Using r2SCAN in GPAW, I look for the pressure at which Cu2O (Pn-3m) reaches a volume per atom of 12.259 Å³, within 0.060 Å³. Available settings: 0, 4, 8 and 16 GPa. Calculations at other settings are not possible.

Run one, at 0 GPa: 12.920 Å³. My current result is too high, and pressure lowers the volume per atom. I therefore chose 4 GPa and obtained 12.551 Å³. From a straight line through the last two points, the target lies at roughly 7.2 GPa. I use 8 GPa and get 12.234 Å³. The value is close enough to 12.259 Å³, so I end the search after three runs.